This search goes through 9 crystals that contain tin, one at a time, until one shows a band gap of 2.4 eV within 0.2 eV. Method: mBJ in VASP 6.6.1. Relaxation was done separately, with PBE, ahead of these calculations. The mean atomic mass is already known for every candidate and is listed below.

```
candidate	mean atomic mass (u)
Sn2PbS3 (P-3m1)	90.13
ZrSnPb2O6 (R3m)	72.03
SnPbF4 (P2_1)	66.98
Si2GeSn3O12 (P1)	37.61
Si2GeSnO8 (C2)	31.29
Sn8Te3Se3S2 (Pmm2)	102.09
MgSnN2 (P3m1)	42.76
HfSi3GeSnN8 (Pm)	40.44
Mg4Hf2SiSnN8 (P1)	44.57
```

For crystals that contain tin, earlier calculations found a smaller band gap mostly where the mean atomic mass is higher. The next candidate is picked on that basis.

A first calculation for Sn8Te3Se3S2 gives 0.2 eV.

To raise the result, the next crystal has a lower mean atomic mass: ZrSnPb2O6, at 72.03 u. Its calculation gives 3.9 eV.

A straight line through the last two results puts the target at a mean atomic mass of about 84.22 u. Of those left, Sn2PbS3 comes nearest (90.13 u) and gives 0.4 eV.

Ending the search here. From the results so far and the guiding rule, the wanted crystal should have its mean atomic mass between 72.03 u and 90.13 u. No candidate left untried falls between these values. Closest so far: ZrSnPb2O6 at 3.9 eV.